We want to find the biaxial strain in the (010) plane at which SrHfCu8Ge2 (Cmmm) has a mean nearest-neighbour distance of 2.502 Å, to within 0.002 Å. The calculations are done with PBEsol in VASP 6.6.1. In this protocol, the allowed settings are fixed to -2.4, -1.6, -0.8 and 0 %. Intermediate settings cannot be run.

At 0 %, the first calculation gives 2.536 Å. Known from physics: stretching a crystal usually moves its atoms apart. With the current value too high, the search moves to -1.6 % and obtains 2.513 Å. A straight line through the last two runs reaches the target at about -2.37 %. The nearest available setting is -2.4 %, which gives 2.501 Å. Since this value is within the tolerance, we stop here, after three runs.